I search for the biaxial strain in the (110) plane that brings the density of MgTlH3 (cubic perovskite) to 5.74 g/cm³ ± 0.01 g/cm³, calculating with PBE in VASP 6.6.1. I can run calculations only at the following settings: 0, +1, +2 and +3 %.

At +2 %, the result is 5.66 g/cm³. My current result is too low, and stretching a crystal usually lowers its density. I therefore chose 0 % and obtained 5.84 g/cm³. From a straight line through the last two points, the target lies at roughly +1.1 %. I use +1 % and get 5.75 g/cm³. That is within the tolerance, so the search ends here.